**Matching a wanted effective hole mass within crystals of space group C2/m**

This search goes through 9 crystals of space group C2/m looking for an effective hole mass of 0.6 mₑ, within 0.1 mₑ. We run PBEsol in Quantum ESPRESSO on one candidate at a time.

For each candidate, the band gap is known from calculations done before. The values are:

| candidate | band gap (eV) |
|---|---|
| ZrHf2TiO8 | 2.54 |
| Cr2CuAgO4 | 0.63 |
| ZrIn2F6 | 2.66 |
| In2IBr | 0.81 |
| NbAlO4 | 3.57 |
| CaMgC2N4 | 3.52 |
| LiNbS3 | 0.39 |
| HfTi3O8 | 1.96 |
| BaSrMg4Sb4 | 0.85 |

We lean on earlier results for crystals of space group C2/m, in which a larger band gap mostly goes together with a larger effective hole mass.

Starting with ZrHf2TiO8, we get an effective hole mass of 2.2 mₑ. The value is too high, so we went for Cr2CuAgO4, which has a smaller band gap of 0.63 eV. It gives 1.2 mₑ. The result is above the target, so the next pick has a smaller band gap. That is LiNbS3, with 0.39 eV, and it gives 0.4 mₑ. We are stopping the search at this point. Based on what we have computed and on the rule we followed, the wanted band gap lies somewhere between 0.39 eV and 0.63 eV. None of the candidates still untried sits in that interval. For the record, LiNbS3's value of 0.4 mₑ was the closest we got.